This search covers 11 films with (010) faces. The target work function is 4.593 eV, within 0.050 eV. Candidates are calculated one after the other with r2SCAN in GPAW.

Table: mean nearest-neighbour distance for each candidate, from earlier calculations.

| candidate | crystal structure | film | mean nearest-neighbour distance (Å) |
|---|---|---|---|
| NiSi(010) | Pmmn | 6.5 Å | 2.2962 |
| NbW(010) | Cmmm | 4.5 Å | 2.6665 |
| Mo2Si3Ge(010) | Amm2 | 4.6 Å | 2.5163 |
| RuAs4(010) | P2_1/c | 7.6 Å | 2.4224 |
| TiSi(010) | Cmmm | 6.2 Å | 2.6402 |
| YNi(010) | Pnma | 8.2 Å | 2.5458 |
| PdGe(010) | Pnma | 3.5 Å | 2.5160 |
| TiMo(010) | Cmmm | 4.6 Å | 2.6375 |
| ReW3(010) | Immm | 4.4 Å | 2.5624 |
| Si2GeC5(010) | Cm | 7.5 Å | 1.6776 |
| WMoSi3Ge(010) | Amm2 | 4.6 Å | 2.5237 |

Earlier data on films with (010) faces: mean nearest-neighbour distance and work function mostly move in opposite directions. So a larger mean nearest-neighbour distance points to a smaller work function. This guides the selection.

First candidate: Si2GeC5(010). Its work function comes out at 5.048 eV.

Above the target. Next candidate: NiSi(010), with a larger mean nearest-neighbour distance of 2.2962 Å. Result: 4.905 eV.

This is too high. The next choice is RuAs4(010), whose mean nearest-neighbour distance is larger, at 2.4224 Å. It gives 4.833 eV.

The last result is too high, so the search moves to a larger mean nearest-neighbour distance. ReW3(010) (2.5624 Å) gives 4.633 eV.

This crystal is the one sought. The search ends.